The target is a density of 5.624 g/cm³ (within 0.008 g/cm³) for V3Ag2TeS6 (P-62m). Calculations with PBEsol in VASP 6.6.1 locate the required strain along [1-100] under uniaxial stress. Within this study, simulations are restricted to -2.4, -1.2, 0, +1.2 and +2.4 %.

We start at +2.4 % and obtain 5.545 g/cm³. Physical reasoning sets the next step: stretching a crystal usually lowers its density. As the value is too low, the search continues at +1.2 % and obtains 5.584 g/cm³. Next comes 0 %, the setting closest to the linear estimate of about 0.0 %. It gives 5.624 g/cm³. The result agrees with the target of 5.624 g/cm³ within the tolerance, and the search is complete.

For reference, each run is given below in chronological order.

```json
[
  {"strain (%)": 2.4, "density (g/cm³)": 5.545},
  {"strain (%)": 1.2, "density (g/cm³)": 5.584},
  {"strain (%)": 0, "density (g/cm³)": 5.624}
]
```